This search determines the pressure that gives ScAlO3 (R-3c) a minimum direct gap of 3.986 eV within 0.006 eV. Each run is a PBEsol calculation in VASP 6.6.1. Only the following settings can be computed: 0, 5, 10, 15 and 20 GPa.

The first run, at 20 GPa, gives 4.068 eV. The first run used the setting at one end of the range. Its value was too high. Only settings on one side are left, so 10 GPa is next. It gives 4.016 eV. A linear estimate based on the last two runs gives roughly 4.2 GPa. The next run uses 5 GPa, nearest to that, and yields 3.988 eV. This is within the tolerance, and the search ends here.